At which pressure does the band gap of KI (zinc blende) reach 4.09 eV, within 0.02 eV? Calculations with PBEsol in the unnamed plane-wave code answer this. Only a discrete set of settings can be examined here, namely 0, 0.3, 0.7, 1.5, 3, 5, 7.5 and 10 GPa.

The first run, at 0 GPa, gives 3.97 eV. A value that is too low at the very edge of the range leaves only one side to search. Of the settings on that side, 1.5 GPa comes next. It gives 4.16 eV.

The last two runs, joined by a straight line, point to roughly 0.95 GPa. At 0.7 GPa, the nearest available setting, the result is 4.08 eV. The target of 4.09 eV is thus met within the tolerance, and the search ends.